At which biaxial strain in the (001) plane does the volume per atom of ZnSiO3 (Ibam) reach 13.494 Å³, within 0.030 Å³? Calculations with PET-OMAD-S in UPET answer this. Calculations can be done at -2.25, -1.5, -0.75 and 0 % and at no other setting.

A first calculation at 0 % yields 13.909 Å³. It is known that stretching a crystal usually gives it more volume. With the current value too high, the search continues at -1.5 %, which yields 13.486 Å³. The result lies close enough to 13.494 Å³, so the search stops after two runs.